The aim here is to find, among 11 crystals that contain magnesium, one with a bulk modulus of 31.1 GPa to within 3.0 GPa. Each candidate is calculated in turn using PBE in VASP 6.6.1. For reference, the following table lists the mean nearest-neighbour distance of each candidate, taken from earlier calculations.

| candidate | mean nearest-neighbour distance (Å) |
|---|---|
| LiMg2Hg (Heusler) | 2.937 |
| Mg7Zr (Fm-3m) | 3.180 |
| MgZnSeS (P3m1) | 2.454 |
| MgCd2HgS4 (Amm2) | 2.524 |
| MgSc4ZnN4F4 (F-43m) | 2.058 |
| Mg3Te2Se (P6_3mc) | 2.701 |
| MgZnSn2O6 (R3) | 2.060 |
| MgHgO2 (P3m1) | 2.054 |
| MgS2 (R-3m) | 2.269 |
| SrMgTe4 (P2_1/c) | 2.921 |
| MgSnN2 (I-42d) | 2.100 |

Looking at earlier results for crystals that contain magnesium, a larger mean nearest-neighbour distance usually comes with a lower bulk modulus. The search makes use of this.

Our first calculation, for MgHgO2, yields 90.5 GPa. With the result above the target, we try Mg3Te2Se, whose mean nearest-neighbour distance of 2.701 Å is larger. Its result is 36.8 GPa. Since the result is above the target, the next candidate should have a larger mean nearest-neighbour distance. We pick SrMgTe4 (2.921 Å), which gives 30.7 GPa. That makes it the crystal the search was after, and it ends after three runs.